Target: a band gap of 0.463 eV for ZnGeN2 (R-3m), within 0.020 eV. Setting to vary: biaxial strain in the (0001) plane. Each value is calculated with PBE in CP2K. The available settings are -2.4, -1.2, 0, +1.2 and +2.4 %. No other values can be run.

The search begins at 0 %, where the value is 0.562 eV. The value is too high. We do not yet know the direction, so we try +2.4 %. This gives 0.388 eV.

From the last two runs, a linear estimate gives about +1.4 %. The closest setting we can use is +1.2 %. This gives 0.467 eV. The result lies within the tolerance, so the search is over.